## Search over share of Se replaced by S for the lattice parameter c of Pb2TeSe (R-3m)

Goal: find the share of Se replaced by S at which the lattice parameter c of Pb2TeSe (R-3m) reaches 21.3209 Å, within 0.0200 Å. Calculations with PBEsol in the unnamed plane-wave code. The available settings are 0, 25, 50, 75 and 100 %, and no others can be run.

Run 1: 25 %, result 21.6011 Å. The value is above target. To find the direction, a second run at 0 % gives 21.6919 Å. Wrong direction. Switching to 50 % gives 21.5082 Å. The last step helped but fell short. Going on to 75 % gives 21.4137 Å. Straight-line estimate: 100 %. Next run at 100 %, the nearest available, returns 21.3168 Å. The target is met within tolerance after five runs. No further runs.